Searching crystals that contain zinc for a wanted effective electron mass

We're looking through 8 crystals that contain zinc for an effective electron mass of 0.058 mₑ, with a tolerance of 0.009 mₑ. The effective electron mass of each candidate is calculated with PBE in VASP 6.6.1 as we go.

Earlier calculations have the band gap for all the candidates, listed below.

| candidate | structure | band gap (eV) |
|---|---|---|
| Zn2BeSeS2 | P3m1 | 1.857 |
| K2ZrZnS4 | F-43m | 1.689 |
| Zn2Cd4Te3Se3 | Cm | 0.461 |
| Zn7HgSe2S6 | Cm | 1.178 |
| Zn6Te2Se3S | P3m1 | 0.339 |
| MgZn4Te4Se | Imm2 | 1.164 |
| Zn3GeTeSe2S | Pm | 0.719 |
| Zn3CdTeSe2S | Cmm2 | 0.789 |

Here is what guides the choice: among crystals that contain zinc, a larger band gap mostly goes with a larger effective electron mass, going by earlier results.

The search opens with Zn2BeSeS2, with an effective electron mass of 0.185 mₑ. The value is too high. A crystal with a smaller band gap is taken next, Zn7HgSe2S6 (1.178 eV), and gives 0.133 mₑ. The result exceeds the target, and the search turns to a smaller band gap. The choice is Zn3CdTeSe2S, at 0.789 eV, which yields 0.087 mₑ. Drawing a straight line through these two points, the target falls near a band gap of 0.544 eV. Closest among the remaining crystals is Zn2Cd4Te3Se3 (0.461 eV), which gives 0.059 mₑ. So the search is over, since this crystal is the one being looked for.